At what biaxial strain in the (001) plane does the volume per atom of InB3N4 (P-43m) come to 7.92 Å³ (within 0.01 Å³)? To find out, we ran PBEsol calculations in VASP 6.6.1. Only a fixed set of settings is available for runs, namely -0.75, 0, +0.75 and +1.5 %.

The first result, at 0 %, is 7.99 Å³.
So far the result is too high. The physics helps here: stretching a crystal usually gives it more volume. Following that, we go to -0.75 %, which gives 7.91 Å³.
This falls inside the tolerance, so the search is finished.